The aim was to find the biaxial strain in the (0001) plane that brings the volume per atom of MoSnS4 (P-6m2) to 19.30 Å³, within 0.06 Å³. I calculated it with LDA in GPAW. Only the settings -2, -1, 0, +1 and +2 % are open to calculation here.

I started at 0 %, which gives 18.76 Å³. So far the value is too low. Since stretching a crystal usually gives it more volume, I moved to +2 %, which gives 19.32 Å³. With this result the search is finished, after two runs in total. An interpolation between the runs gives about +1.93 % for exactly 19.30 Å³.